## Which of the films that contain indium has the work function we are after?

Which of 12 films that contain indium has a work function of 3.135 eV, within 0.060 eV? We calculate the work function with PBEsol in GPAW, one candidate at a time. The following table shows the mean nearest-neighbour distance for all candidates, known from earlier calculations.

| candidate | crystal structure | film | mean nearest-neighbour distance (Å) |
|---|---|---|---|
| SrIn3(0001) | P6_3/mmc | 7.5 Å | 3.180 |
| AlIn2Cu3SeO5(100) | – | 14 Å, Se at the surface | 1.942 |
| AlIn4SbP4(100) | I-4 | 4.7 Å | 2.491 |
| In3Pd2(11-20) | P-3m1 | 4.5 Å | 2.765 |
| In2Au(111) | antifluorite | 11.3 Å | 2.831 |
| InAu(110) | P4/mmm | 10.4 Å | 2.922 |
| AlGa2InCo4(110) | – | 8 Å, In at the surface | 2.425 |
| InSb(100) | – | 8 Å, Sb at the surface | 2.999 |
| K5In2Hg8(110) | – | 11 Å, In at the surface | 3.104 |
| In2WMoAs2(010) | C2/m | 8.3 Å | 2.612 |
| Al4Ga5In(10-10) | – | 8 Å, In at the surface | 2.791 |
| In2AsP(11-20) | R-3m | 7.8 Å | 2.639 |

To choose the next candidate, we use a trend seen in earlier results for films that contain indium: those with a larger mean nearest-neighbour distance mostly have a smaller work function.

For In2Au(111), our first candidate, the calculation gives 4.141 eV.

We need a lower result, which points to a larger mean nearest-neighbour distance. SrIn3(0001), with 3.180 Å, gives 3.104 eV.

The result is within the tolerance, and this crystal is the one the search was after.